Target: a minimum direct gap of 0.972 eV for Ge2SeS (Pmn2_1), within 0.010 eV, to be reached by adjusting the biaxial strain in the (010) plane. Runs use rev-vdW-DF2 in VASP. We can run at -1.5, -1, -0.5 and 0 %, nothing in between.

Run one is at 0 % and gives 1.074 eV. The first run used an extreme setting and gave a value that is too high, so only settings on one side remain. Next is −0.5 %, which gives 0.997 eV. Not far enough yet. The next run, further along at −1 %, gives 0.936 eV. Search ends without a match. 0.972 eV lies between the results of the neighbours −1 % and −0.5 %, yet both miss the tolerance. −0.5 % comes closest at 0.997 eV, and linear interpolation puts the target near −0.70 %.